The question taken up next concerns Li2La2Ti3O10 (I4/mmm): which biaxial strain in the (110) plane gives it a volume per atom of 11.52 Å³, to within 0.02 Å³? It is settled by calculations with PET-OMat-S+D3(BJ) in UPET. Calculations are available at -0.75, 0, +0.75 and +1.5 % and at no other settings.

Starting at 0 % gives a value of 11.39 Å³. So far the result is too low. It is known that stretching a crystal usually gives it more volume, and this points the search toward +0.75 %. The value there is 11.51 Å³. This lies within the tolerance of the target, and the search ends after two runs.